The search covers 15 crystals that contain gallium. The goal is an effective electron mass of 0.14 mₑ within 0.01 mₑ, calculated for each candidate in turn with LDA in CP2K. The structures come from an earlier relaxation with r2SCAN+D3(BJ), not with the method used here. Previous calculations supply the minimum direct gap of all candidates, listed below.

| candidate | structure | minimum direct gap (eV) |
|---|---|---|
| GaInS2 | P6_3mc | 0.8 |
| Al2Ga6TeSe7 | P3m1 | 0.5 |
| AlGa2BN4 | Pmm2 | 2.5 |
| GaTe | C2/m | 0.9 |
| Ga5InSe6 | Cm | 0.5 |
| Ga3In3Te4Se2 | Cm | 0.5 |
| GaSe | P6_3mc | 0.7 |
| AlGa2BP4 | Pmm2 | 1.5 |
| GaSe | P6_3/mmc | 0.7 |
| GaB5N6 | P-62m | 3.7 |
| Ga5In3Se6S2 | P3m1 | 0.5 |
| Ga4Se3S | Cm | 0.9 |
| Ga2Ge4O11 | P-1 | 1.8 |
| Ga2InTeSe2 | Cm | 0.3 |
| Ga3InS4 | P3m1 | 1.1 |

Among crystals that contain gallium, those with a larger minimum direct gap mostly have a larger effective electron mass in earlier results, and this guides our choice. First you compute GaTe and get 0.17 mₑ. To bring the value down, you take GaInS2, with a smaller minimum direct gap (0.8 eV), and obtain 0.14 mₑ. The value is close enough to 0.14 mₑ, so this crystal is the answer.